At which biaxial strain in the (110) plane does HfC (rock salt) have a density of 12.67 g/cm³, within 0.02 g/cm³? To be answered by optB88-vdW calculations in SIESTA 5.4.2. Runs are available only at -1, -0.5, 0, +0.5 and +1 %.

Initial setting 0 %, result 12.59 g/cm³.

-1 % was chosen next because stretching a crystal usually lowers its density and the value so far is too low. It gives 12.78 g/cm³.

From a linear fit to the last two runs, target near -0.42 %. Closest setting -0.5 % gives 12.68 g/cm³.

This is within the tolerance around the target of 12.67 g/cm³, so the search ends here after three runs.